This section asks which strain along [110] under uniaxial stress gives NaSrIn2 (Heusler) a maximum zone-centre phonon frequency without LO shift of 140.6 cm⁻¹, within 0.4 cm⁻¹. Each run is a PBE calculation in the unnamed code. The calculations are limited to a fixed set of settings, namely -2.4, -1.6, -0.8 and 0 %.

A first calculation at -0.8 % yields 143.8 cm⁻¹. Since the result is too high and the direction is not yet known, a second run at -2.4 % is needed. It yields 148.9 cm⁻¹.

A straight line through the last two runs reaches the target at about +0.20 %. The nearest available setting is 0 %, which gives 140.5 cm⁻¹. This is close enough to the target of 140.6 cm⁻¹, within the tolerance, and the search ends after three runs.